### Which of the crystals of four elements has the wanted minimum direct gap

To find which of 14 crystals of four elements had a minimum direct gap of 0.495 eV (tolerance 0.090 eV), I calculated the minimum direct gap candidate by candidate using GPAW with LDA. The geometries came from an earlier relaxation with PBE. The mean atomic mass of each candidate was already known and is listed below.

```
candidate   structure  mean atomic mass (u)
Al2GaInO6          Cm                 33.45
Al2GaInSe6         Cm                 71.23
Sr6SiGeO2        Imm2                 65.84
YGaIn2N4           Cm                 55.54
ZrHfTi2O8       P-4m2                 41.12
Sc2Ga3InN6         Cm                 41.50
LiMgAlF6        P-31c                 19.14
ZnSnTeSe          R3m                 97.67
NaSnBr2F       P4/mmm                 64.10
BaCaTi2O6        P4mm                 36.91
SiGeSn2O8        Immm                 38.84
TiPbSO2          Amm2                 63.83
ZrHfPb2O6      P4/mmm                 78.01
Al2GaInS6          Cm                 43.09
```

Among crystals of four elements, earlier results showed mean atomic mass and minimum direct gap mostly moving in opposite directions: a higher mean atomic mass usually meant a smaller minimum direct gap. This guided the choice.

The first candidate was BaCaTi2O6, and its minimum direct gap came out as 1.987 eV. Since the value was too high, I went for YGaIn2N4, with a higher mean atomic mass of 55.54 u. It came out at 0.538 eV. After two runs, YGaIn2N4 gave 0.538 eV, which was within tolerance.